This search looks for the pressure at which the lattice parameter c of HfTiPb2O6 (Amm2) equals 8.1070 Å, with a tolerance of 0.0100 Å. The calculations are done with PBEsol in VASP. Runs can be performed at 0, 1.5, 3 and 6 GPa and at no other settings.

The search begins at 3 GPa, which gives 8.1411 Å. The value so far is too high. Since pressure usually shortens the lattice parameters, the next setting is 6 GPa. It gives 8.0688 Å. No setting meets the tolerance. The target of 8.1070 Å lies between the results for 3 GPa and 6 GPa, which are neighbouring settings, but neither result is close enough. The closer is 3 GPa, with 8.1411 Å. A straight line between the two results reaches the target at about 4.4 GPa.